### Locating the biaxial strain in the (0001) plane at which MgZnSe2 (P3m1) attains a given density

We seek the biaxial strain in the (0001) plane at which the density of MgZnSe2 (P3m1) equals 4.264 g/cm³ to within 0.004 g/cm³. The calculations use PBEsol as implemented in VASP. Runs are limited to -1.5, -1, -0.5 and 0 %, and no intermediate settings are available.

We begin at 0 %, which gives 4.238 g/cm³. Physically, stretching a crystal usually lowers its density. As the value so far is too low, the next run was made with −0.5 %, which yields 4.264 g/cm³. The target value is thus reached within the tolerance, and the search ends at this point.